# Crystals that contain boron: a search by effective electron mass

Task: among 12 crystals that contain boron, find one with an effective electron mass of 0.37 mₑ, within 0.02 mₑ. Each candidate is calculated in turn with rVV10 in the unnamed code.

Earlier calculations provide the minimum direct gap. The table shows it for each candidate.

```
candidate  structure  minimum direct gap (eV)
AlB2N3          C2/m                      2.8
Al2GaB3N6      P-6m2                      1.6
Al2B2AsN3       Pmm2                      1.2
InB2PN2           Cm                      1.5
AlBN2          P-3m1                      2.0
GaInBN3         Amm2                      0.4
GaB2N3           R32                      0.4
Ga2B2AsN3       Pmm2                      1.1
InB2N3          Fmm2                      2.9
B2PN            Amm2                      1.4
GaB3P2N2        Pmm2                      1.4
B2PN            C2/m                      1.2
```

Among crystals that contain boron, earlier results link minimum direct gap and effective electron mass. A larger minimum direct gap mostly means a larger effective electron mass. We pick candidates on that basis.

The first candidate is GaInBN3. Its effective electron mass comes out as 0.18 mₑ. That is too low. So a crystal with a larger minimum direct gap is next: Ga2B2AsN3, with 1.1 eV. It gives 0.35 mₑ. So this is the crystal we wanted. It meets 0.37 mₑ.